**Screening crystals of space group P-4m2 for a target band gap**

One by one, 11 crystals of space group P-4m2 can be calculated with HSE06 in VASP. The question is which of them has a band gap of 3.940 eV, within 0.090 eV. Before these calculations, the crystal structures were relaxed with PBE. What is known in advance is the mean atomic mass of each candidate, given in the following table.

\begin{tabular}{lr}
\hline
candidate & mean atomic mass (u) \\
\hline
In2SbN & 91.4 \\
Zn2TeSe & 84.3 \\
ZnCdO2 & 52.4 \\
In2SbP & 95.6 \\
Ba3Sr3Pb2S2 & 115.3 \\
In2SbAs & 106.6 \\
TaBiO4 & 75.7 \\
GaAlN2 & 31.2 \\
Ga2BiAs & 105.8 \\
Ga2SbP & 73.0 \\
Pb2TeSe & 155.2 \\
\hline
\end{tabular}

The search is guided by earlier results for crystals of space group P-4m2, in which a higher mean atomic mass usually came with a smaller band gap. Calculated first, ZnCdO2 yields a band gap of 1.413 eV. The value falls short, which calls for a lower mean atomic mass. Next comes GaAlN2, with 31.2 u, and it yields 3.945 eV. This crystal meets the target, and the search stops here.